**Minimum direct gap of SiGe5N8 (F-43m) as a function of biaxial strain in the (001) plane**

Task: find the biaxial strain in the (001) plane at which the minimum direct gap of SiGe5N8 (F-43m) reaches 3.028 eV, within 0.010 eV. Calculations with HSE06@PBE in GPAW 26.7.0. Structures relaxed beforehand with PBEsol. Runs are available only at -3, -2, -1 and 0 %.

Start at 0 %. Result: 3.172 eV. Result of the first run is above the target. That run already sat at the limit of the range, so the search can only move one way. −1 % gives 3.103 eV. Estimate by straight line: −2.1 %. Next run at −2 %: 3.027 eV. That meets the tolerance. No further runs needed.

Table of runs, in the sequence in which they were carried out:

| strain (%) | minimum direct gap (eV) |
|---|---|
| 0 | 3.172 |
| −1 | 3.103 |
| −2 | 3.027 |